# Adjustment of share of Nb replaced by Ta to a target lattice parameter c in Nb2As3P (C2/m)

The question is at which share of Nb replaced by Ta the lattice parameter c of Nb2As3P (C2/m) reaches 13.7622 Å, within 0.0040 Å. It is answered by calculations with PBE in GPAW 26.7.0. At settings other than 0, 25, 50, 75 and 100 %, no runs could be done.

Starting at 50 %, one obtains 13.7454 Å. As the value is too low and its dependence on the setting is not yet known, a second calculation is performed at 100 %. It yields 13.7086 Å. A straight line through the last two runs reaches the target at about 27 %. The nearest available setting is 25 %, which gives 13.7614 Å. Since this value satisfies the tolerance, the search terminates after three runs.